### Adjustment of the surface energy of WO2 (rutile) through the thickness of a film with (100) faces

Calculations with PBE, performed in VASP 6.6.1, are used to find the thickness of a film with (100) faces that brings the surface energy of WO2 (rutile) to 1.52 J/m² within 0.01 J/m². Runs can be carried out at 7.5, 10, 12.5 and 15 Å and at no other settings.

A first run at 15 Å gives 1.46 J/m². Since the value at the extreme setting used first was too low, the search was continued on the only remaining side, with 10 Å. A value of 1.51 J/m² was obtained. Since the deviation from 1.52 J/m² is within the tolerance, this setting was accepted and the search was terminated after two runs.